Candidates are calculated one after another until one has a mean nearest-neighbour distance of 2.641 Å, within 0.030 Å. The pool holds 13 crystals of space group C2/m. The method is PBEsol in Quantum ESPRESSO. The mean atomic mass of each candidate is already known. The table lists it.

\begin{tabular}{lr}
\hline
candidate & mean atomic mass (u) \\
\hline
Zr7HfN8 & 58 \\
In4Au & 131 \\
Li2CdSiO4 & 27 \\
YSc2InN4 & 44 \\
TaVSe5 & 90 \\
Sr2CaMgCu4Sb4 & 82 \\
Ti3Mo5 & 78 \\
ZrHfCN & 74 \\
Co2NiPt & 93 \\
TaNb4P5 & 71 \\
Hf4CN3 & 96 \\
Ni2PdPt & 105 \\
Sr4CoCuN4 & 53 \\
\hline
\end{tabular}

For crystals of space group C2/m, the mean atomic mass and the mean nearest-neighbour distance tend to rise together. A higher mean atomic mass usually means a larger mean nearest-neighbour distance. The search uses this pattern. The first candidate is Sr2CaMgCu4Sb4. Its mean nearest-neighbour distance comes out as 2.750 Å. This is above the target. The next candidate should have a lower mean atomic mass. The choice is TaNb4P5 (71 u), which gives 2.462 Å. The last two results, joined by a straight line, suggest a mean atomic mass of about 78 u. Among those left, Ti3Mo5 (78 u) is closest, and it gives 2.647 Å. With this result the search is complete after three runs. This crystal is the answer.